### Locating a prescribed Young's modulus within a set of crystals of space group R-3m

We seek a crystal with a Young's modulus of 91.5 GPa, within 20.0 GPa, among 13 crystals of space group R-3m. Each candidate is calculated in turn with PET-OMAD-S, using UPET 0.3.1. For each candidate, earlier calculations provide the formation energy. They are summarised below.

\begin{tabular}{lr}
\hline
candidate & formation energy (eV/atom) \\
\hline
V2MoB6 & -0.633 \\
Ta2NbB6 & -0.746 \\
SrSi2 & -0.367 \\
ZrTiN2 & -1.923 \\
Ge3SnSe2S6 & -0.286 \\
ZrHf2B6 & -1.060 \\
Hf3Nb2CN4 & -1.546 \\
Zn6As3P & 0.050 \\
MgHfSb2 & -0.373 \\
Ta2MoB6 & -0.589 \\
AlInBi2 & 0.109 \\
Hf2AgN3 & -1.305 \\
Hf2VB6 & -0.915 \\
\hline
\end{tabular}

In crystals of space group R-3m, the Young's modulus and the formation energy have mostly varied in opposite directions in earlier results. The search relies on this tendency when choosing candidates.

For the first candidate, Zn6As3P, the Young's modulus is 54.2 GPa. The target lies above this value. The next crystal should have a lower formation energy, and Ge3SnSe2S6, at -0.286 eV/atom, is chosen. Its result is 77.6 GPa. This crystal meets the target of 91.5 GPa within the tolerance. Two runs were needed in total.